WMoO6 (P4/n): setting the band gap by varying the strain along [100] under uniaxial stress

For WMoO6 (P4/n), the strain along [100] under uniaxial stress is sought at which the band gap comes to 0.74 eV (within 0.02 eV). Calculations with PBE in GPAW 26.7.0 were used for this. Calculations can be carried out at -2.25, -1.5, -0.75 and 0 % only.

At 0 %, a value of 0.51 eV is obtained. -0.75 % was taken next, giving 0.61 eV. This follows because the first run, made at an extreme setting, was too low, so only settings on one side were left. A straight line through the last two runs reaches the target at about -1.73 %. The nearest available setting is -1.5 %, which gives 0.73 eV. This falls within the tolerance, so the search is complete after three runs.

The table below lists every run mentioned above, in the sequence in which the runs were made.

```
strain (%),band gap (eV)
0,0.51
-0.75,0.61
-1.5,0.73
```